The task is to find the biaxial strain in the (0001) plane at which CrCuAsI (R3m) has a mean nearest-neighbour distance of 2.4623 Å, to within 0.0005 Å. The calculations use PBE in VASP. We can only run the calculation at the following settings: 0, +1, +2 and +3 %.

We begin with 0 %, which gives 2.4528 Å. The current value is too low, and since stretching a crystal usually moves its atoms apart, we choose +2 % for the next run. It yields 2.4587 Å.

Drawing a straight line through the last two points, we expect the target at about +3.2 %. At +3 %, the nearest setting we can use, the result is 2.4626 Å. That is within the tolerance, and the search ends here.